The aim here is an in-plane stress of -13.2 GPa for C (R-3m), accurate to 3.0 GPa, and the setting to vary is the biaxial strain in the (0001) plane. All runs use LDA in SIESTA 5.4.2. We should keep in mind that runs can only be made at the following settings: -2, -1, +1 and +2 %.

At -2 %, the starting point, the result is -29.7 GPa.

The value so far is too low. Since more stretching needs more tensile stress, the next setting should lie on the side this indicates, and so we take -1 %, which gives -14.0 GPa. This result is within the tolerance, so the search is finished.